At which biaxial strain in the (0001) plane does the minimum direct gap of Al2O3 (R-3c) reach 6.3 eV, within 0.1 eV? We answer this with optB88-vdW calculations in SIESTA 5.4.2. Runs are possible only at -3.6, -2.4, -1.2 and 0 %, so the answer is limited to these settings.

A first run at -1.2 % yields 6.1 eV. The first value is too low, and one point gives no direction. The run at -3.6 % returns 6.5 eV. The straight line through the last two results meets the target at roughly -2.4 %. Running at the nearest setting, -2.4 %, gives 6.3 eV. The result is close enough to 6.3 eV, and no further runs are needed.